Searching crystals that contain carbon for a set elastic constant C33

The task was to find, among 10 crystals that contain carbon, one whose elastic constant C33 was 168.56 GPa within 30.00 GPa. Candidates were calculated one at a time with PBEsol in SIESTA 5.4.2. Earlier calculations had given the formation energy for every candidate, as listed below.

\begin{tabular}{lrr}
\hline
candidate & structure & formation energy (eV/atom) \\
\hline
In2CO & P-6m2 & -0.09 \\
ZrTaCN & P4/mmm & -1.38 \\
VMoC2 & P4/mmm & -0.26 \\
LiZnC12 & P6/mmm & 0.20 \\
NbVC2 & P4/mmm & -0.54 \\
Ga2CO & P-6m2 & -0.40 \\
Ga2CS & P3m1 & -0.08 \\
LiHgC12 & P6/mmm & 0.14 \\
TiSiC2 & R3m & -0.09 \\
SiSnC2 & R3m & 0.44 \\
\hline
\end{tabular}

The choice was guided by earlier results for crystals that contain carbon: a higher formation energy mostly went with a lower elastic constant C33.

The search began with Ga2CO, at 236.26 GPa. Since the result was too high, we chose In2CO, with a higher formation energy of -0.09 eV/atom. It gave 212.36 GPa. To bring the value down, we picked Ga2CS, with a higher formation energy of -0.08 eV/atom, and obtained 160.71 GPa. With this result the crystal was identified, and the search was complete.